For MgSnO2 (Pm), we ask which pressure gives a mean nearest-neighbour distance of 2.006 Å, with a tolerance of 0.002 Å, and answer it with PET-MAD-S 1.6+D3(BJ) runs in UPET. Runs can be performed at 0, 2.5, 5 and 7.5 GPa, but not at any intermediate setting.

At 0 GPa, the first result is 2.023 Å.

The result so far is too high. Since pressure usually brings the atoms closer together, we move to 2.5 GPa, which gives 2.012 Å.

By a linear estimate the target lies near 3.9 GPa. The nearest setting we can use is 5 GPa, which gives 2.003 Å.

We close the search with 5 GPa as the best setting, at 2.003 Å, though it is outside the tolerance. The target of 2.006 Å lies between the results for the neighbours 2.5 GPa and 5 GPa, and a straight line between them meets it at about 4.2 GPa.